### Searching among crystals of space group Pm-3m that contain nitrogen for a chosen Debye temperature

Here 12 crystals of space group Pm-3m that contain nitrogen are screened for a Debye temperature of 544 K, within 20 K. The Debye temperature of each candidate is computed separately with r2SCAN in VASP 6.6.1.

The following table lists the mean atomic mass, which is known for every candidate.

```
candidate  mean atomic mass (u)
HfTi3N4                      47
TiCr3N4                      32
Ti3GaN4                      34
Sr3SbN                       80
Ti3VN4                       31
Co4N                         50
Ti3AlN4                      28
Zr4CN3                       52
AlIn3N4                      53
Hf3InN4                      88
Ca3GeN                       41
Hf3TiN4                      80
```

Earlier results for crystals of space group Pm-3m that contain nitrogen show that those with a higher mean atomic mass mostly have a lower Debye temperature. This guides the choice of candidates. Ca3GeN is calculated first. The result is 427 K. Being below the target, this calls for a candidate with a lower mean atomic mass. Ti3AlN4, at 28 u, gives 987 K. A straight line through the last two results puts the target at a mean atomic mass of about 38 u. Of the crystals left, Ti3GaN4 comes nearest (34 u) and gives 780 K. The three runs did not yield a crystal that meets the target of 544 K. On the basis of the results and the search rule, such a crystal would have a mean atomic mass between 34 u and 41 u. There is no remaining candidate in that range. The closest value obtained was 427 K, for Ca3GeN.